Adjustment of biaxial strain in the (0001) plane to reach the required volume per atom of Ga4CdSb4Se (R3m)

Calculations with N12 in VASP 6.6.1 were run to find the biaxial strain in the (0001) plane that brought the volume per atom of Ga4CdSb4Se (R3m) to 27.965 Å³ within 0.070 Å³. No runs could be made outside the settings -1.6, -0.8, 0, +0.8 and +1.6 %.

At -0.8 %, the initial run yielded 28.264 Å³. It was known that stretching a crystal usually gives it more volume. As the current value was too high, the search moved to -1.6 %, which gave 27.920 Å³. That value lay within the tolerance, and the search was closed.